Screening of crystals of space group Cm for a target maximum zone-centre phonon frequency without LO shift

Among 10 crystals of space group Cm, a crystal with a maximum zone-centre phonon frequency without LO shift of 654 cm⁻¹ ± 10 cm⁻¹ is sought. Candidates are calculated one by one with PET-MAD-S 1.6 in UPET.

Values of the bulk modulus from earlier calculations are given for each candidate in the table below.

```json
[
  {"candidate": "Zr3Ti3C2N4", "bulk modulus (GPa)": 232.9},
  {"candidate": "TiTaCN", "bulk modulus (GPa)": 253.8},
  {"candidate": "Si2Ge3C5", "bulk modulus (GPa)": 185.1},
  {"candidate": "Pt6Te5S", "bulk modulus (GPa)": 53.7},
  {"candidate": "Hg4Se3S", "bulk modulus (GPa)": 47.9},
  {"candidate": "Rb2K2Se3S3", "bulk modulus (GPa)": 16.2},
  {"candidate": "TaNbCN", "bulk modulus (GPa)": 255.5},
  {"candidate": "GaIn5P6", "bulk modulus (GPa)": 66.4},
  {"candidate": "Mg2Cd3Te4S", "bulk modulus (GPa)": 40.0},
  {"candidate": "Mg6Te5Se", "bulk modulus (GPa)": 37.3}
]
```

The selection uses a trend seen in earlier results for crystals of space group Cm: a higher bulk modulus mostly comes with a higher maximum zone-centre phonon frequency without LO shift.

Run 1: Hg4Se3S, maximum zone-centre phonon frequency without LO shift 234 cm⁻¹. Below target, so the next choice is Zr3Ti3C2N4, with a higher bulk modulus of 232.9 GPa. It yields 625 cm⁻¹. From the last two results, a linear estimate places the target at a bulk modulus of about 246.6 GPa. The candidate nearest to this is TiTaCN, with a bulk modulus of 253.8 GPa. It gives 658 cm⁻¹. This meets the target within the tolerance, and the search among the crystals ends here.